For ScGaN2 (P4/mmm), we seek the biaxial strain in the (001) plane giving a density of 5.175 g/cm³, with a tolerance of 0.010 g/cm³, from PBE calculations carried out in VASP. Calculations are available only at 0, +1.5, +3 and +4.5 %.

Starting at 0 %, we obtain 5.472 g/cm³. The value so far is too high. Since stretching a crystal usually lowers its density, the next run used +3 %, which gave 5.277 g/cm³.

A straight line through the last two runs reaches the target at about +4.6 %. The nearest available setting, +4.5 %, gives 5.179 g/cm³. With this, the search for 5.175 g/cm³ is complete after three runs.